We seek the pressure at which ZrHf2Se6 (P-31m) has a mean nearest-neighbour distance of 2.6486 Å, to within 0.0020 Å. The mean nearest-neighbour distance is calculated with PBE+D3(BJ) using VASP 6.6.1. Consider only 0, 1.5, 3 and 6 GPa, since runs at any other setting are not possible here.

A first calculation at 6 GPa gives 2.6296 Å. The value so far is too low. Since pressure usually brings the atoms closer together, the next setting is 1.5 GPa. It gives 2.6574 Å. A straight line through the last two runs reaches the target at about 2.9 GPa. The nearest available setting is 3 GPa, which gives 2.6476 Å. This meets the target of 2.6486 Å within the tolerance. The search ends after three runs.